Calculations at the revTPSS level in VASP 6.6.1 are used here to find at which biaxial strain in the (100) plane the mean nearest-neighbour distance of Al2GaBN4 (I-42m) equals 1.7357 Å, within 0.0007 Å. At present, the calculations can be carried out at -0.8, 0, +0.8 and +1.6 % only.

The search begins at 0 %, which gives 1.7266 Å.

At present the value is too low. Physics tells us that stretching a crystal usually moves its atoms apart, so +0.8 % comes next. Its result is 1.7311 Å.

Next, +1.6 % is chosen as the setting nearest to +1.62 %, where a straight line through the last two runs meets the target. It gives 1.7356 Å.

That is close enough to 1.7357 Å, and the search stops after three runs.